Calculations with PBEsol in the unnamed plane-wave code were used to find the strain along [0001] under uniaxial stress at which the Drude plasma energy of WC (WC type) came to 3.581 eV, to within 0.020 eV. Runs were available for -2.4, -1.2, 0, +1.2 and +2.4 %, and only for these.

At 0 %, the starting point, the result was 3.320 eV.
The value was below the target. With one run only the direction was unknown, so +1.2 % was tried next, giving 3.179 eV.
A linear estimate from the last two runs put the target at about -2.2 %. The run was made at -2.4 %, the closest setting available, and gave 3.568 eV.
This result, 3.568 eV at -2.4 %, met the target, and the search stopped after three runs.

Every run mentioned above appears in the table that follows, ordered as it was carried out.

```
strain (%)  Drude plasma energy (eV)
0                              3.320
1.2                            3.179
-2.4                           3.568
```